The goal was to identify which of 11 crystals of three elements has an elastic constant C33 of 252.37 GPa to within 10.00 GPa. For this purpose, the elastic constant C33 was calculated with PET-OMat-S in UPET, one candidate after another. Earlier calculations provide the mean nearest-neighbour distance for each candidate, and these values are collected in the following table.

| candidate | structure | mean nearest-neighbour distance (Å) |
|---|---|---|
| NbMoN2 | P6_3/mmc | 2.2128 |
| TaWSe8 | P422 | 2.6479 |
| In6Sb5As | P-4m2 | 2.8313 |
| Nb4Cr2C3 | P-3m1 | 2.1130 |
| Hf2Nb3N5 | R-3m | 2.2300 |
| Y3VO6 | P-62m | 2.0741 |
| In2CS | R3m | 2.2998 |
| Zr2FePd3 | R-3m | 2.7068 |
| FeNi2Ir3 | P3m1 | 2.5335 |
| TaW2N3 | I4/mmm | 2.1348 |
| Ag2AuSn | P3m1 | 2.9225 |

The choice of candidates was guided by earlier results for crystals of three elements, in which a larger mean nearest-neighbour distance mostly goes together with a lower elastic constant C33.

We began with In2CS, for which the calculation yields 112.36 GPa. This is below the target, so we turned to a crystal with a smaller mean nearest-neighbour distance, namely Y3VO6 (2.0741 Å), which gives 252.89 GPa. For Y3VO6, we obtain 252.89 GPa, which meets the target, so no further candidates were calculated beyond the two runs already made.